This section seeks, among 10 crystals of space group Amm2 that contain oxygen, one whose effective electron mass is 0.447 mₑ within 0.040 mₑ. Each candidate is calculated in turn with PBE in CP2K. Structural relaxation had already been done with PBEsol, and the calculations use those structures. For each candidate, the minimum direct gap is already known from earlier calculations and is given in the following table.

```
candidate,minimum direct gap (eV)
Hf3GeO8,2.54
Hf3SnO8,3.12
Li8SiGeO8,4.63
NbSn2SbO6,1.32
KHf2BiO6,3.96
KTi2BiO6,2.84
KZr2BiO6,4.01
KSn2BiO6,1.96
TaSbO5,1.65
Sc4ZrHfO10,4.61
```

For crystals of space group Amm2 that contain oxygen, earlier results indicate that a larger minimum direct gap usually comes with a larger effective electron mass. The search uses this as a guide.

For Li8SiGeO8, the first candidate, the effective electron mass comes out as 0.639 mₑ. The result is too high, so the next candidate should have a smaller minimum direct gap: KZr2BiO6, at 4.01 eV, which gives 1.000 mₑ. The result for KZr2BiO6 moved away from the target, against the rule of thumb, so minimum direct gap is not all that counts. The search continues. Since the value is too high, a crystal with a smaller minimum direct gap is chosen next. This is KTi2BiO6, with 2.84 eV, and it gives 1.378 mₑ. With KTi2BiO6, the result departs from the target rather than approaching it, so minimum direct gap does not account for everything. The search proceeds. To bring the value down, the next candidate is NbSn2SbO6, whose minimum direct gap is smaller at 1.32 eV. The result is 0.396 mₑ. According to a linear estimate from the last two results, the target lies at a minimum direct gap of about 1.40 eV. Among those left, TaSbO5 is nearest (1.65 eV) and gives 0.472 mₑ. At 0.472 mₑ, the result for TaSbO5 meets the target. In all, five runs were needed.